### Search over biaxial strain in the (001) plane for a chosen density of ZnSnO2 (Pm)

Aim of these runs: find the biaxial strain in the (001) plane at which the density of ZnSnO2 (Pm) comes to 5.704 g/cm³ within 0.006 g/cm³. Method: SevenNet-0, program: SevenNet 0.13.0. I can only run the calculations at -0.75, 0, +0.75 and +1.5 %.

At +1.5 % the first run gives 5.615 g/cm³. Stretching a crystal usually lowers its density. With the current value too low, that points me to 0 %, and the run there gives 5.700 g/cm³. This is close enough to 5.704 g/cm³, and the search ends.